## Screening of crystals that contain zinc for volume per atom

Calculations with PBEsol in VASP, made for one candidate at a time, are used to identify which of 12 crystals that contain zinc has a volume per atom of 9.51 Å³, within 0.40 Å³. For all candidates, the mean atomic mass is known already, as listed here.

| candidate | mean atomic mass (u) |
|---|---|
| MgZn2O3 (P-3m1) | 34 |
| Zn2CO4 (spinel) | 30 |
| Zn2CdN2 (P-3m1) | 54 |
| Mg2ZnO3 (P-3m1) | 27 |
| Zn2PCl (R-3m) | 49 |
| ZnWO4 (P2/c) | 52 |
| ZnCd2Se3 (P3m1) | 88 |
| ZnIr (WC type) | 129 |
| ZnS (P6_3/mmc) | 49 |
| Zn3SnO (Pm-3m) | 66 |
| KZnF3 (cubic perovskite) | 32 |
| ZnAu (CsCl type) | 131 |

Guided by earlier results for crystals that contain zinc, in which a higher mean atomic mass mostly came with a larger volume per atom, the search picks its candidates accordingly.

1. The search starts with ZnCd2Se3, whose volume per atom is found to be 26.27 Å³.
2. A lower mean atomic mass is needed after this high result, and Mg2ZnO3, at 27 u, is calculated next, giving 9.46 Å³.

The result matches the target of 9.51 Å³ within the tolerance, so this is the crystal that was looked for.